**Tuning Y2Ti2O7 (C2/m) to a set effective hole mass through the biaxial strain in the (001) plane**

Target: an effective hole mass of 2.01 mₑ for Y2Ti2O7 (C2/m), within 0.01 mₑ. The biaxial strain in the (001) plane is varied. Runs use r2SCAN in GPAW 26.7.0. Runs are available only at -0.8, 0, +0.8 and +1.6 %.

First run: 0 %, giving 1.84 mₑ. The result is too low. One point does not give a direction. So the next run is at -0.8 %, giving 1.77 mₑ. A straight line through the last two runs reaches the target at about +1.94 %. The nearest setting available is +1.6 %. It gives 2.01 mₑ. Result: +1.6 %, with 2.01 mₑ. This meets the target.